## Finding the strain along [100] under uniaxial stress at which Si4GeSnN8 (Pm) reaches a target effective hole mass

This search varies the strain along [100] under uniaxial stress for Si4GeSnN8 (Pm) until its effective hole mass comes within 0.01 mₑ of 1.46 mₑ. Each run uses PBE+D3 in SIESTA. The geometries are those relaxed beforehand with PBE. Runs are possible only at -2.4, -1.2, 0, +1.2 and +2.4 %.

A run at +2.4 % opens the search with 1.28 mₑ. The first run uses the setting at one end of the range and gives a value that is too low. Only settings on one side remain, so 0 % comes next. It gives 1.39 mₑ. A straight line through the last two results puts the target at roughly -1.5 %. At -1.2 %, the nearest setting available, the value is 1.42 mₑ. The linear estimate from the last two runs is about -2.8 %. We run at -2.4 %, the closest available setting, and get 1.46 mₑ. The value falls within the tolerance. No further run is needed.